The task is to find which of 17 crystals of space group C2/m has a formation energy of -2.009 eV/atom, within 0.080 eV/atom. The formation energy is calculated for one candidate at a time, with r2SCAN in VASP.

The following table gives the mean nearest-neighbour distance of each candidate. The values come from earlier calculations.

```
candidate	mean nearest-neighbour distance (Å)
NbGaO4	1.885
CoNiRu	2.472
Na6HgSn2	3.033
Ti2W5	2.712
In3WMo2O12	1.981
ZrTa6C7	2.227
TaW2Si6	2.624
Ta6WGe7	2.625
Hf3Ti2MoN6	2.161
ZrTi2TaN4	2.135
Hg2Pb3S5	2.799
Ge3SnTe4	2.976
Ag2Sb8O21	2.013
W3Mo2Si10	2.585
TaW2Mo2	2.734
VW2Si6	2.567
Ta3Al2C5	2.169
```

Among crystals of space group C2/m, a larger mean nearest-neighbour distance mostly goes with a higher formation energy. The search uses this to pick candidates.

The first candidate is Hg2Pb3S5. Its formation energy comes out as -0.409 eV/atom. Too high a value calls for a smaller mean nearest-neighbour distance. The next candidate is ZrTi2TaN4, at 2.135 Å. The result is -1.726 eV/atom. A linear estimate gives about 1.992 Å for the mean nearest-neighbour distance. Among the remaining crystals, In3WMo2O12 at 1.981 Å is nearest. It gives -2.017 eV/atom. The target of -2.009 eV/atom is reached within the tolerance. This crystal is the answer, found after three runs.